In this exercise, the pressure is varied until the band gap of YPtSb (half-Heusler) lies within 0.007 eV of 0.360 eV. The band gap is calculated with WC in Elk 10.4.9. Before these calculations, the structures had been relaxed with another method, PBEsol. The settings that can be run are 0, 0.5, 1, 1.5 and 2 GPa, and nothing in between.

A first calculation at 0 GPa yields 0.322 eV. Since the starting setting was an extreme one and its result came out too low, the search can only move in one direction. Trying 0.5 GPa gives 0.356 eV. With this, the result is within the tolerance and we stop after two runs.